Using PBE in VASP, we looked for the biaxial strain in the (0001) plane at which the density of GaInAsP (R3m) equals 4.753 g/cm³ to within 0.007 g/cm³. The calculations can only be carried out at -1, -0.5, 0, +0.5 and +1 %, so the answer has to come from among these settings.

The search begins at +1 %, where the value is 4.733 g/cm³. Our current value is too low. Physics points the way here: stretching a crystal usually lowers its density. Following that, we moved to 0 % and obtained 4.805 g/cm³. From a straight line through the previous two points, the target should lie at roughly +0.72 %. Running at the nearest setting, +0.5 %, gives 4.769 g/cm³. We have to stop here without a match. The settings +0.5 % and +1 % sit next to each other, and their results bracket the target of 4.753 g/cm³, but both miss it by more than the tolerance allows. The better one is +0.5 %, at 4.769 g/cm³, and a straight line between them crosses the target near +0.72 %.